**Setting the share of Ga replaced by C to get the target lattice parameter c for GaS (R-3m)**

The question was what share of Ga replaced by C brings the lattice parameter c of GaS (R-3m) to 22.6406 Å, give or take 0.0700 Å. I searched for the answer with r2SCAN+D3(BJ) in VASP. The settings available to me are 0, 7.14, 12.5 and 25 %, and nothing in between.

I began with 7.14 %, which gave 22.9832 Å.

The value was above the target. Since a single run doesn't show the direction, I made a second one at 25 %, which gave 21.8728 Å.

A straight line through the last two runs reaches the target at about 12.7 %. The nearest setting I could use was 12.5 %, and it gave 22.5994 Å.

Close enough to the target, so I stopped here.